In this example we want to find the biaxial strain in the (0001) plane at which the density of ScBO3 (R-3c) comes to 3.25 g/cm³, within 0.01 g/cm³. We answer this with calculations using PBE in GPAW. Only 0, +1.2, +2.4 and +3.6 % are available as settings for the runs, and any answer must be chosen from among them.

We begin with a first run at 0 %, which gives 3.37 g/cm³.

Since the result so far is too high and since stretching a crystal usually lowers its density, the sensible next step is +1.2 %. Running it gives 3.33 g/cm³.

A straight line through the last two runs reaches the target at about +3.6 %. The nearest setting available is +3.6 %, and it gives 3.25 g/cm³.

This is close enough to 3.25 g/cm³ to count as a match, so no further runs are needed. In total we made three runs.